### Crystals of space group P3m1: picking a crystal with the desired effective hole mass

The target is an effective hole mass of 1.399 mₑ, with a tolerance of 0.030 mₑ, among 14 crystals of space group P3m1. Each candidate is calculated separately with PBE+D3(BJ) in VASP. Earlier calculations already provide the minimum direct gap of all candidates:

| candidate | minimum direct gap (eV) |
|---|---|
| ZnCdTeSe | 0.74 |
| Ga4Te3S | 0.50 |
| ZrHfSn3Se5S5 | 0.81 |
| Ga7InSe7S | 0.77 |
| Al8Se7S | 2.10 |
| CuSbPCl | 0.81 |
| Ca2BrCl3 | 5.28 |
| AlGaSeS | 1.68 |
| ZrSn3Se6S2 | 0.85 |
| Sn3Se2S4 | 1.16 |
| Ga6In2TeSe7 | 0.40 |
| WMo2S6 | 1.56 |
| MgZn3Se2S2 | 1.77 |
| Mo2TeS3 | 0.98 |

The choice follows a trend seen in earlier results for crystals of space group P3m1: those with a larger minimum direct gap mostly have a larger effective hole mass as well.

1. Starting with ZrHfSn3Se5S5, the calculated effective hole mass is 0.339 mₑ.
2. The last result lies below the target. Going to a larger minimum direct gap, the choice is Ca2BrCl3 with 5.28 eV, giving 1.408 mₑ.

That matches the target within the tolerance, so the search stops with this crystal.